Among 13 crystals that contain zirconium, we looked for an electronic permittivity of 4.39, within 0.10. The electronic permittivity was computed with LDA in VASP for one candidate at a time.

The table below lists the minimum direct gap of each candidate from earlier calculations.

```json
[
  {"candidate": "ZrSnO4", "structure": "Cmmm", "minimum direct gap (eV)": 2.224},
  {"candidate": "ZrGeO4", "structure": "I-4m2", "minimum direct gap (eV)": 3.544},
  {"candidate": "ZrGe2SnO6", "structure": "P4/mmm", "minimum direct gap (eV)": 1.653},
  {"candidate": "Li2ZrMoO6", "structure": "R-3", "minimum direct gap (eV)": 2.372},
  {"candidate": "Ba2ZrPbO6", "structure": "P4/mmm", "minimum direct gap (eV)": 1.990},
  {"candidate": "ZrTi3O8", "structure": "P2/m", "minimum direct gap (eV)": 2.002},
  {"candidate": "Ba2ZrSnO6", "structure": "Fm-3m", "minimum direct gap (eV)": 4.369},
  {"candidate": "SrZrO3", "structure": "cubic perovskite", "minimum direct gap (eV)": 3.524},
  {"candidate": "Sr2ZrPbO6", "structure": "P4/mmm", "minimum direct gap (eV)": 2.407},
  {"candidate": "Ca2ZrTiS2O4", "structure": "I4mm", "minimum direct gap (eV)": 2.175},
  {"candidate": "SrZr2PbO6", "structure": "Pmm2", "minimum direct gap (eV)": 3.437},
  {"candidate": "MgZrInIr", "structure": "F-43m", "minimum direct gap (eV)": 1.318},
  {"candidate": "BaZrO3", "structure": "cubic perovskite", "minimum direct gap (eV)": 3.304}
]
```

Earlier results for crystals that contain zirconium show that those with a larger minimum direct gap mostly have a lower electronic permittivity. We used this to guide the choice. The first candidate is SrZr2PbO6. Its electronic permittivity is 5.27. The result exceeds the target. ZrGeO4, with its larger minimum direct gap of 3.544 eV, gives 4.38. The search ends with ZrGeO4, which gives 4.38, after two runs.